Among 13 crystals that contain aluminium, I looked for one with a density of 3.1 g/cm³, give or take 0.2 g/cm³. Each candidate was calculated separately with r2SCAN in VASP 6.6.1.

These are the candidates, along with their mean atomic mass, which is already known:

\begin{tabular}{lr}
\hline
candidate & mean atomic mass (u) \\
\hline
AlAuTeSe (P4mm) & 107.63 \\
AlGaAsN (R3m) & 46.41 \\
Al2Ga3InAs6 (Pm) & 68.96 \\
Sc3Zn2AlO8 (R-3m) & 30.04 \\
Li3AlMo2As2O14 (P-1) & 27.89 \\
Al4CSN2 (I-42m) & 22.50 \\
Al3Ni (Cmmm) & 34.91 \\
AlWCO (P3m1) & 59.71 \\
AlIn3PN3 (P3m1) & 55.55 \\
Al9CoNi5 (R3) & 39.68 \\
GaAlAs2 (P1) & 61.64 \\
AlInBi2 (P3m1) & 139.94 \\
Al4SbAsP2 (Pmm2) & 45.82 \\
\hline
\end{tabular}

What helps here is that, in earlier results for crystals that contain aluminium, a higher mean atomic mass has mostly come with a higher density. So the mean atomic mass can guide which one to check.

The first calculation is for AlInBi2. It gives 6.5 g/cm³.

Too high. Moving to a lower mean atomic mass, the next candidate is Al2Ga3InAs6 (68.96 u), which gives 4.8 g/cm³.

That's above the target. Next is Al3Ni, whose mean atomic mass is lower at 34.91 u, and it gives 4.2 g/cm³.

That's too high, so next is a crystal with a lower mean atomic mass: Al4CSN2, at 22.50 u. It gives 3.0 g/cm³.

This one meets the target of 3.1 g/cm³, so the search ends here after four runs.